The density of Al2GaInO6 (Cm) should come to 5.20 g/cm³, within 0.01 g/cm³. I search over the biaxial strain in the (010) plane, with PBEsol in the unnamed plane-wave code. Runs are possible at -0.8, 0, +0.8 and +1.6 % only.

At 0 % the result is 5.33 g/cm³. The value so far is too high. Since stretching a crystal usually lowers its density, I moved to +1.6 %, which gave 5.20 g/cm³. That meets the target of 5.20 g/cm³, and I end the search.